Which of 12 crystals that contain phosphorus has an elastic constant C11 of 149.9 GPa, within 6.0 GPa? We answer this by calculating candidates one by one with PET-OMat-S in UPET. For each candidate the volume per atom is already known from earlier calculations. These values are collected below.

```
candidate,structure,volume per atom (Å³)
K4MgAsP,R3m,38.5
Al2Ga2PN3,P3m1,13.1
Mg3Hg3As2P,P-6,21.8
RbTi2PC,P4mm,23.7
Ca2AgAuP2,P-6m2,21.2
BPO4,I-4,11.0
Zr3P2S3,P-62m,20.1
Al7As3P4,R3m,22.0
Ga2In3As3P2,R3m,26.1
AlBiAsP,P3m1,28.3
Al2SbP,R3m,25.3
In2CdSnP4,I-42m,26.3
```

For crystals that contain phosphorus, a larger volume per atom mostly goes with a lower elastic constant C11, as earlier results show. We use this to choose among the candidates.

Starting with Al2SbP, we obtain 104.7 GPa. That falls short, so a crystal with a smaller volume per atom is next. For Zr3P2S3, with a volume per atom of 20.1 Å³, we find 217.3 GPa. From a linear estimate based on the last two candidates, a volume per atom of about 23.2 Å³ should meet the target. The nearest remaining crystal is RbTi2PC, with 23.7 Å³, and its result is 108.8 GPa. The last two results, taken along a straight line, point to a volume per atom of about 22.3 Å³. Among those left, Al7As3P4 with 22.0 Å³ is nearest, and it gives 140.6 GPa. Being below the target, this points to a smaller volume per atom, so we try Ca2AgAuP2 at 21.2 Å³. It yields 146.4 GPa. This is the crystal we wanted, and the search ended after five runs.